The question here is the biaxial strain in the (0001) plane at which the band gap of KInS2 (R-3m) comes to 2.116 eV, within 0.007 eV. It is answered by calculations with PBE in FLEUR. Relaxation of the crystal structures had been done with PBEsol before the present calculations. Calculations can be done at -0.75, 0, +0.75 and +1.5 % and at no other setting.

At 0 %, the first run gives 2.071 eV. Too low as it stands, the result leaves the direction open, so a second run is made at +0.75 %, giving 2.021 eV.

A straight line through the last two runs reaches the target at about −0.67 %. The nearest setting available is −0.75 %, which gives 2.114 eV. This is within the tolerance, and the search ends.